Locating the biaxial strain in the (001) plane at which WMo2S6 (Cm) reaches a set volume per atom

The question for WMo2S6 (Cm) is which biaxial strain in the (001) plane gives a volume per atom of 17.388 Å³ within 0.080 Å³. Runs with PBE+D3(BJ) in GPAW 26.7.0 settle it. Runs are possible only at -1.5, 0, +1.5 and +3 %, so the answer is limited to these settings.

A first run at 0 % yields 17.231 Å³. So far the result is too low. It is known that stretching a crystal usually gives it more volume. This points to +1.5 % as the next setting, which yields 17.612 Å³. No setting meets the tolerance. The target of 17.388 Å³ lies between the results for 0 % and +1.5 %, which are neighbouring settings, but neither is close enough. The nearer one is 0 %, with 17.231 Å³. A straight line between the two results reaches the target at about +0.6 %.